## Selecting from crystals that contain gallium by Young's modulus

We searched 16 crystals that contain gallium for one with a Young's modulus of 77.1 GPa, to within 10.0 GPa. Candidates were calculated one after the other with PET-OMat-S in UPET 0.3.1.

Below, the candidates are listed together with their mean nearest-neighbour distance from earlier calculations.

| candidate | structure | mean nearest-neighbour distance (Å) |
|---|---|---|
| Ga2InBi2P | I-4m2 | 2.66 |
| GaAlN2 | R3m | 1.92 |
| GaPb2SbO6 | P4/mmm | 2.13 |
| Ga5C3N | P6_3mc | 1.99 |
| AlGa2As2P | I-4m2 | 2.44 |
| GaAuTe2 | R3m | 2.70 |
| Al2Ga2Se3S3 | P1 | 2.32 |
| Al2GaIn3N6 | Cm | 1.98 |
| TaNbGa2N4 | P-6m2 | 2.15 |
| AlGaBi2 | P3m1 | 2.80 |
| Ga3In2As5 | C2 | 2.53 |
| Ga7InSb8 | F-43m | 2.70 |
| Li2AlGaO4 | Pmn2_1 | 1.84 |
| TiGa2InSb4 | Pmm2 | 2.73 |
| Ga3InC3 | P-6m2 | 2.05 |
| Al4GaSb5 | R3m | 2.70 |

In earlier results for crystals that contain gallium, the mean nearest-neighbour distance and the Young's modulus mostly move in opposite directions, so that a larger mean nearest-neighbour distance goes with a lower Young's modulus. We use this to pick candidates. For the first candidate, Ga5C3N, the calculation yields a Young's modulus of 222.3 GPa. Too high a value calls for a larger mean nearest-neighbour distance. The next candidate is AlGa2As2P, at 2.44 Å, and it gives 102.4 GPa. From the last two results, a straight line suggests a mean nearest-neighbour distance of about 2.53 Å. The nearest candidate still available is Ga3In2As5, with 2.53 Å, and its result is 77.9 GPa. With this result, the crystal is identified after three runs.